Calculations with PBEsol in VASP are used to find the share of Ca replaced by La at which the density of CaIn (I4/mmm) comes to 5.6 g/cm³, to within 0.1 g/cm³. Calculations are available only at 0, 25, 50, 75 and 100 %.

A first calculation at 25 % yields 5.3 g/cm³. This is below the target. As a single run does not show which direction to take, a second run is made at 0 %. It gives 4.7 g/cm³. Since the previous step took the result further from the target, a setting on the other side is tried next. At 75 %, the result is 6.6 g/cm³. With the target enclosed by the runs at 25 % and 75 %, the next calculation is placed between them, at 50 %. It yields 6.0 g/cm³. Although 5.6 g/cm³ lies between the results for 25 % and 50 %, which are adjacent among the available settings, both results lie outside the tolerance. The best available setting is therefore 25 %, with 5.3 g/cm³. Linear interpolation between the two gives approximately 36 % as the point where the target would be met.